The task is to find the shear strain between [010] and [001] at which Al2NiPt (P4/mmm) has a mean nearest-neighbour distance of 2.528 Å. A deviation of 0.001 Å is allowed. Each run is a calculation with PBEsol, done in VASP. Only the following settings can be computed: 0, +1.12, +2.25 and +3.38 %.

The first run is at 0 %. It gives 2.537 Å.

Step 2. The value from the first run is too high. That run used an end setting, so all remaining settings lie on one side of it. We take +2.25 % next. The result is 2.518 Å.

The last two runs define a straight line. On it, the target lies at roughly +1.1 %. The closest setting we can use is +1.12 %, which gives 2.528 Å.

This value is close enough to the target of 2.528 Å. The search stops here.